# Dependence of the minimum direct gap of GaAlN2 (P-4m2) on the biaxial strain in the (110) plane

This section determines the biaxial strain in the (110) plane that brings the minimum direct gap of GaAlN2 (P-4m2) to 2.922 eV, to within 0.020 eV, using LDA as implemented in Elk. The crystal structures were relaxed beforehand with a different method, PBEsol. Calculations are available only at the settings -1.5, 0, +1.5 and +3 %.

The first run, at 0 %, gives 2.863 eV. A second point is needed, as the value is too low but one run cannot show which way to go. At +3 %, the result is 2.505 eV. Because the last step increased the distance to the target, the direction is reversed, and the run at -1.5 % gives 2.913 eV. Since this value is within the tolerance of the target value, no further runs are needed.